At which strain along [100] under uniaxial stress does the mean nearest-neighbour distance of Li5TaO5 (C2/m) reach 1.9970 Å, within 0.0004 Å? Calculations with optB88-vdW in SIESTA answer this. For this question the available settings are -1.6, -0.8, 0, +0.8 and +1.6 %, and the answer must be drawn from among them.

A first calculation at 0 % yields 1.9927 Å. The value so far is too low. Since stretching a crystal usually moves its atoms apart, the next setting lies on the side that corrects this, and it is +0.8 %. It gives 1.9968 Å. That is within the tolerance, and the search stops here.